This memo describes a search among 11 silicon-doped crystals for a crystal whose maximum gap near the Fermi level is 2.82 eV, within 0.08 eV. Each candidate is calculated in turn with r2SCAN in the unnamed code. The following table gives the distance to the site's neighbours of the candidates, based on earlier calculations.

```
candidate   crystal structure                      defect  mean distance to neighbours (Å)
CdTe                 wurtzite  Si-doped, cell of 36 atoms                             2.58
GaInS3                    R3c  Si-doped, cell of 40 atoms                             2.43
AlGa5As3P3                 Pm  Si-doped, cell of 24 atoms                             2.40
AlGaInP3                   C2  Si-doped, cell of 36 atoms                             2.29
AlAgSnTe4                 I-4  Si-doped, cell of 35 atoms                             2.54
ZnS                       R3m  Si-doped, cell of 30 atoms                             2.48
Li2GeO3                Cmc2_1  Si-doped, cell of 36 atoms                             1.65
MgSe                rock salt  Si-doped, cell of 54 atoms                             2.77
GeS2                     Fdd2  Si-doped, cell of 36 atoms                             2.14
Zn2GeSnAs4                I-4  Si-doped, cell of 40 atoms                             2.39
AlGa4InAs6                 Cm  Si-doped, cell of 36 atoms                             2.43
```

Earlier results for silicon-doped crystals show that those with a larger distance to the site's neighbours mostly have a smaller maximum gap near the Fermi level. This guides the choice of candidates. We start with Si-doped CdTe, which gives 1.02 eV. That is too low. A candidate with a smaller distance to the site's neighbours is needed, so Si-doped GeS2 (2.14 Å) comes next and gives 2.79 eV. The result lies within the tolerance, which makes this the crystal the search set out to find.